At which biaxial strain in its plane does the film height of W2SeS3 (single layer) reach 3.289 Å, give or take 0.005 Å? Calculations with PBE in GPAW can answer that. Only -2, -1, 0, +1 and +2 % are available as settings for the runs.

The first run, at -1 %, gives 3.325 Å.

That lies above the target. To see which way to go, a second run is made at 0 %, and it gives 3.302 Å.

Drawing a straight line through the last two results puts the target near +0.6 %. We take +1 %, the closest setting on offer, and get 3.279 Å.

No setting hits the target. The target of 3.289 Å lies between the results for 0 % and +1 %, two neighbouring settings, yet neither comes within the tolerance. The closest is +1 %, at 3.279 Å. A straight line between the two results would reach the target at about +0.6 %.